Calculations with r2SCAN, run in the unnamed code, are used to find the share of P replaced by Sb at which ZnGeP2 (I-42d) has a Debye temperature of 287.55 K to within 9.00 K. The choice of setting is confined to 0, 25, 50, 75 and 100 %.

The first run, at 0 %, gives 443.36 K. The search began at one end of the range, where the value came out too high. Moving to the only side left, 25 % gives 376.50 K.

Drawing a straight line through the last two results gives about 58 %, so the next run is at 50 %, the nearest setting. It gives 322.80 K. By a linear estimate the target lies at about 66 %. The nearest setting is 75 %, and it returns 289.08 K. That is close enough to 287.55 K, and the search finishes here.